This search looked for the pressure that brought the Fermi velocity of VB2 (P6/mmm) to 5.248 ×10⁵ m/s, with a tolerance of 0.020 ×10⁵ m/s, using r2SCAN in VASP. Runs were possible only at the following settings: 0, 5, 10 and 15 GPa.

The first run, at 15 GPa, gave 5.445 ×10⁵ m/s. A value that was too high came from the first run, which had used the setting at the end of the range. The search therefore continued with 10 GPa on the only side left, and this run gave 5.347 ×10⁵ m/s.

A linear estimate from the last two runs put the target at about 4.9 GPa, so the next run was made at the nearest available setting, 5 GPa. It gave 5.248 ×10⁵ m/s. This value was accepted as within the tolerance, which ended the search.